# Fe2Co2N (P4/mmm): finding the biaxial strain in the (001) plane that gives the wanted in-plane stress

We want the in-plane stress of Fe2Co2N (P4/mmm) to be 6.30 GPa, give or take 0.60 GPa. The setting we change is the biaxial strain in the (001) plane. Each run is a PBE calculation in VASP 6.6.1. Only a fixed set of settings can be run: -1.6, -0.8, +0.8 and +1.6 %.

At -0.8 %, the first run gives -3.38 GPa.

With the value too low, we look to what we know: more stretching needs more tensile stress. This points to +1.6 %, which gives 5.88 GPa. That falls within the tolerance. We are done after two runs.